Matching a target effective electron mass among crystals that contain magnesium

The question is which of 9 crystals that contain magnesium has an effective electron mass of 0.366 mₑ, to within 0.010 mₑ. We answer it with vdW-DF-C09 calculations in SIESTA, one candidate at a time. The calculations start from structures relaxed with r2SCAN. For each candidate, the band gap is known from earlier calculations and appears in the table below.

| candidate | structure | band gap (eV) |
|---|---|---|
| Mg3ZnSi2Ge2O12 | P1 | 3.131 |
| MgZnSiGeO6 | Cc | 3.282 |
| Mg3Hf2O7 | Cmc2_1 | 4.523 |
| MgZnCdO3 | Cmc2_1 | 0.967 |
| MgZnSe2 | P3m1 | 1.794 |
| MgZn7O8 | Cm | 1.155 |
| MgCd3S4 | Pm | 1.598 |
| MgHg3S4 | Pm | 0.427 |
| MgZn3S4 | Pm | 2.493 |

The choice follows a trend from earlier results for crystals that contain magnesium: those with a larger band gap mostly show a larger effective electron mass.

The first candidate, MgZn7O8, gives 0.185 mₑ.

This is too low, so we turn to a crystal with a larger band gap: Mg3ZnSi2Ge2O12, with 3.131 eV, gives 0.395 mₑ.

The last two results place the target at a band gap of about 2.858 eV on a straight line. Nearest among the remaining crystals is MgZn3S4 (2.493 eV), which gave 0.191 mₑ.

Search terminated without result. From the results so far and the search rule, the sought crystal should have a band gap between 2.493 eV and 3.131 eV. None of the untried candidates falls in this interval. Closest value obtained: 0.395 mₑ, for Mg3ZnSi2Ge2O12.